At which share of Ge replaced by Si does the mean nearest-neighbour distance of CaGe2 (CdI2 type) come to 2.6572 Å, within 0.0060 Å? PET-OMat-S calculations in UPET were used to find out. The available runs covered 0, 16.7, 50, 83.3 and 100 %, and nothing in between or beyond.

The first run, at 100 %, gave 2.6089 Å.

The search started from an end setting, where the value was found to be too low. This left settings on one side only. 50 % followed and yielded 2.6604 Å.

The result met the target of 2.6572 Å within the tolerance, so no further runs were made.

Interpolation between the runs placed the exact value of 2.6572 Å at about 53.1 %.